The task is to find, among 15 crystals of four elements, a crystal whose effective hole mass is 1.2 mₑ within 0.1 mₑ. Each candidate is calculated in turn with r2SCAN, using the unnamed code.

Earlier calculations give the band gap of each candidate:

| candidate | structure | band gap (eV) |
|---|---|---|
| Zn3Be3TeSe5 | Cm | 2.48 |
| Ga2Cu2Te3S | C2 | 0.77 |
| YSc3Ga2N6 | P3m1 | 0.68 |
| Cd2SiGeP4 | I-4 | 1.61 |
| Zr2HfTiSe8 | P-4m2 | 0.33 |
| Al4CdAs4Se | R3m | 1.94 |
| ZnAlGaSe4 | I-4 | 2.54 |
| Ti2AlNi2P | R3m | 0.52 |
| Rb4CdAsP | R3m | 0.89 |
| Cs3SnPb2Br9 | P-3m1 | 1.52 |
| ScPb2SbO6 | Fm-3m | 3.25 |
| Li2TaAsO6 | R3 | 3.50 |
| Ga4In4As7P | Pm | 0.43 |
| La4Zr3HfO14 | R-3m | 4.58 |
| ScInC3N6 | R3c | 3.21 |

For crystals of four elements, earlier results link band gap and effective hole mass: where the band gap is larger, the effective hole mass is mostly larger. This trend guides the choice.

Starting with Cs3SnPb2Br9, the effective hole mass comes out as 0.1 mₑ. Too low, so we move to a larger band gap. For Li2TaAsO6, with 3.50 eV, the result is 2.2 mₑ. The linear estimate from the last two results places the target near a band gap of 2.56 eV. The closest candidate left is ZnAlGaSe4 (2.54 eV), which yields 0.4 mₑ. A straight line through the last two points reaches the target at a band gap near 2.97 eV. Closest among the rest is ScInC3N6, with 3.21 eV, giving 1.2 mₑ. Its value matches the target of 1.2 mₑ within the tolerance, so this is the crystal we were looking for.